The goal is a density of 4.69 g/cm³, to within 0.09 g/cm³, among 11 crystals that contain indium. Candidates are calculated one after another with PET-OMAD-S in UPET. The mean atomic mass of each candidate is already known:

| candidate | mean atomic mass (u) |
|---|---|
| BaHfInSi2 (Cmmm) | 97.36 |
| Li2In2Te3S (C2) | 82.30 |
| YAlInN3 (P3m1) | 45.45 |
| Sc3InC (Pm-3m) | 52.34 |
| ZnGaInTe4 (I-4) | 108.62 |
| GaIn3Te4 (I-42m) | 115.57 |
| In3SbTe5Se (Cm) | 118.32 |
| GaIn7As4P4 (Pmm2) | 81.07 |
| InMo3Se3 (P6_3/m) | 91.37 |
| InAuSn (R-3m) | 143.50 |
| GaIn3As4 (Cm) | 89.23 |

Earlier results for crystals that contain indium show that those with a higher mean atomic mass mostly have a higher density. This guides the choice of candidates.

We start with In3SbTe5Se and obtain 6.71 g/cm³. The result is above the target. We move to a lower mean atomic mass and take GaIn7As4P4 (81.07 u), which gives 5.17 g/cm³. Since that is too high, Sc3InC, with a lower mean atomic mass of 52.34 u, is next. Result: 4.76 g/cm³. It meets the target 4.69 g/cm³, and the search ends with this crystal.